### The biaxial strain in the (010) plane at which CdSn5S6 (Pm) attains a prescribed effective hole mass

The effective hole mass of CdSn5S6 (Pm) is to be brought to 0.39 mₑ, within 0.01 mₑ, by choosing the biaxial strain in the (010) plane. Calculations use r2SCAN in VASP. Before these calculations, the structures were relaxed with r2SCAN+rVV10. Only the settings -1.5, -0.75, 0, +0.75 and +1.5 % are available for calculation.

A first calculation at 0 % gives 0.34 mₑ. Too low a value results. A second run at +0.75 % is made to find the direction and gives 0.36 mₑ. A linear estimate gives about +1.88 %. The nearest setting that can be used is +1.5 %. It gives 0.39 mₑ. This is within the tolerance. The search is complete.

The following table gives every run described above, in the order of execution.

| strain (%) | hole mass (mₑ) |
|---|---|
| 0 | 0.34 |
| 0.75 | 0.36 |
| 1.5 | 0.39 |